Finding the thickness of a film with (100) faces that gives Ga3Co (P4_2/mnm) a chosen density of states near the Fermi level

The task here is to find the thickness of a film with (100) faces at which the density of states near the Fermi level of Ga3Co (P4_2/mnm) comes to 0.543 states/eV per atom, within 0.006 states/eV per atom. We answer it by calculation with PBE in GPAW 26.7.0. For this question the available settings are 6.3, 9.4, 12.5 and 15.7 Å, and the answer must be drawn from among them.

At 15.7 Å, the starting point, the result is 0.505 states/eV per atom. A value that is too low at the very edge of the range leaves only one side to search. Of the settings on that side, 9.4 Å comes next. It gives 0.553 states/eV per atom.

The results at 9.4 Å and 15.7 Å now bracket the target. A run at 12.5 Å, between them, gives 0.539 states/eV per atom. This lies within the tolerance of the target, so the search ends after three runs.

For reference, the runs are gathered below in the sequence in which they were performed.

| thickness (Å) | DOS within 0.2 eV of the Fermi level (states/eV per atom) |
|---|---|
| 15.7 | 0.505 |
| 9.4 | 0.553 |
| 12.5 | 0.539 |